## Finding the share of Ga replaced by Al that gives Ga3SbAs2 (Imm2) a chosen lattice parameter b

For Ga3SbAs2 (Imm2), we search for the share of Ga replaced by Al that brings the lattice parameter b to 12.3716 Å, accepting any result within 0.0005 Å. All runs use PET-OMat-S+D3(BJ) in UPET 0.3.1. Runs are available at 0, 33.3, 50, 83.3 and 100 % and at no other settings.

At 83.3 %, the starting point, the calculation yields 12.3620 Å. The value lies below the target. One point does not show the direction of change, so we try 50 % next and get 12.3642 Å. The change was in the right direction but too small. Going further, to 33.3 %, gives 12.3658 Å. The last step went the right way but not far enough, so the next run is at 0 %, further on. It gives 12.3715 Å. With this result inside the tolerance, we stop after four runs.

The following table gathers the runs described above, kept in the order in which they were done.

| share replaced (%) | b (Å) |
|---|---|
| 83.3 | 12.3620 |
| 50 | 12.3642 |
| 33.3 | 12.3658 |
| 0 | 12.3715 |